### MgZnTe2 (P-4m2) and biaxial strain in the (001) plane: a step-by-step search for a wanted mean nearest-neighbour distance

In this example we want to find the biaxial strain in the (001) plane at which the mean nearest-neighbour distance of MgZnTe2 (P-4m2) comes to 2.7441 Å, within 0.0010 Å. We answer this with calculations using PBE in GPAW. Only 0, +1, +2 and +3 % are available as settings for the runs, and any answer must be chosen from among them.

We begin with a first run at 0 %, which gives 2.7184 Å.

With a value that is too low, we can use what physics tells us to pick the next setting. In this case stretching a crystal usually moves its atoms apart, which points toward +2 %, and that setting gives 2.7355 Å.

If we draw a straight line through the two most recent results, it meets the target near +3.0 %. We therefore run at +3 %, the closest available setting, and get 2.7440 Å.

This is close enough to 2.7441 Å to count as a match, so no further runs are needed. In total we made three runs.